This search seeks the biaxial strain in the (001) plane for which the density of BaCuB2O5 (C2) equals 3.95 g/cm³ within 0.01 g/cm³. All runs are PET-OMat-S calculations in UPET. Only the settings 0, +1.5, +3 and +4.5 % are available for calculation.

Run 1 is at +3 % and gives 3.99 g/cm³.

The search has so far given a value that is too high. We used the fact that stretching a crystal usually lowers its density to choose the next setting. That setting is +4.5 %. The result is 3.95 g/cm³. The deviation from 3.95 g/cm³ is within the tolerance. In total, the search took two runs.